# The pressure at which In2TeC (R-3m) reaches the wanted density

For In2TeC (R-3m), we want a density of 7.80 g/cm³ (within 0.01 g/cm³) and ask which pressure gives it. Calculations with PET-OMAD-S in UPET were used to find out. Only the settings 0, 0.5, 1 and 1.5 GPa were possible for the runs.

We started at 0 GPa and got 7.70 g/cm³. Since pressure raises the density and our value was too low, it made sense to try 0.5 GPa next. That run gave 7.75 g/cm³.

A straight line through the last two runs reaches the target at about 1.00 GPa. The nearest setting we can use is 1 GPa, and it gives 7.80 g/cm³. This meets the target of 7.80 g/cm³ within the tolerance, which ends the search.